Locating a crystal with a set density among crystals that contain niobium

Objective: a density of 5.77 g/cm³ ± 0.20 g/cm³ among 14 crystals that contain niobium. Method: r2SCAN in VASP 6.6.1, one candidate per run.

The table below gives the mean atomic mass of every candidate, known in advance.

| candidate | mean atomic mass (u) |
|---|---|
| BaSrZrNbO6 (F-43m) | 51 |
| NbAlWC (P6_3mc) | 79 |
| NbMo3 (R-3m) | 95 |
| TaNbRu2 (P4/mmm) | 119 |
| ZrNbSnPbO6 (Imm2) | 61 |
| TaNb3N4 (C2/c) | 64 |
| HfNbWC3 (P3m1) | 82 |
| TaNbSb2O10 (Pm) | 48 |
| NbVO4 (C2/c) | 35 |
| NbSi (Cmcm) | 60 |
| LaNbPb2O6 (P4/mmm) | 74 |
| Hf3Ti2NbN6 (C2/m) | 67 |
| NbBiTe4 (Imma) | 135 |
| TaNbSe8 (P422) | 91 |

For crystals that contain niobium, earlier results link a higher mean atomic mass to a mostly higher density. The next candidate is chosen on that basis.

The search begins with NbAlWC, for which the result is 9.49 g/cm³. Since the result is above target, NbVO4 is chosen for its lower mean atomic mass of 35 u. It gives 5.70 g/cm³. The search ends here with this crystal. Total: two runs.